# Selecting from crystals of space group Pnma by band gap

Which of 8 crystals of space group Pnma has a band gap of 4.10 eV, within 0.20 eV? We calculate the band gap candidate by candidate with HSE06 in VASP 6.6.1. A relaxation with PBEsol precedes these calculations and fixes the structures. We start from the mean atomic mass, which is known for all candidates:

| candidate | mean atomic mass (u) |
|---|---|
| TiO2 | 26.6 |
| LaInO3 | 60.3 |
| LaScO3 | 46.4 |
| NaMnPO4 | 24.7 |
| Bi2S3 | 102.8 |
| Y3Ru | 91.9 |
| SrCaSn | 82.1 |
| BaCeO3 | 65.1 |

Among crystals of space group Pnma, a higher mean atomic mass has mostly gone together with a smaller band gap in earlier results, and the search makes use of this.

The search opens with NaMnPO4. Its band gap is 4.47 eV. Too high. Next comes LaScO3, with a higher mean atomic mass of 46.4 u. We obtain 5.90 eV. Against the rule of thumb, LaScO3 takes us further from the target, so the mean atomic mass alone does not decide. The search goes on. Since the result is too high, we go to a higher mean atomic mass: LaInO3, at 60.3 u, gives 4.38 eV. A straight line through the two latest results points to a mean atomic mass near 62.9 u. Of the candidates left, BaCeO3 (65.1 u) fits best. It gives 4.23 eV. That is within the tolerance, so the search has found its crystal.